At which biaxial strain in the (110) plane does the density of states near the Fermi level of Ir (fcc) reach 0.94 states/eV per atom, within 0.01 states/eV per atom? Calculations with r2SCAN in GPAW are used to answer this question. Within this study, a crystal can be computed at -3, -1.5, 0, +1.5 and +3 % only.

At 0 %, the starting point, the calculation returns 0.89 states/eV per atom. This is too low, and a single run does not show which way to go, so a second run is made at -3 %. It gives 0.85 states/eV per atom.

On a linear estimate from the last two runs, the target lies near +3.7 %. The nearest setting on offer is +3 %, with a result of 0.97 states/eV per atom. A straight line through the last two runs reaches the target at about +1.5 %. The nearest available setting is +1.5 %, which gives 0.92 states/eV per atom. None of the available settings reproduces 0.94 states/eV per atom within the tolerance. The two adjacent settings +1.5 % and +3 % give results on either side of it. The closest is +1.5 %, at 0.92 states/eV per atom, while a straight line drawn between the two results crosses the target at approximately +2.1 %.

The table below lists every run described above, in the order in which the runs were carried out.

| strain (%) | DOS within 0.2 eV of the Fermi level (states/eV per atom) |
|---|---|
| 0 | 0.89 |
| -3 | 0.85 |
| 3 | 0.97 |
| 1.5 | 0.92 |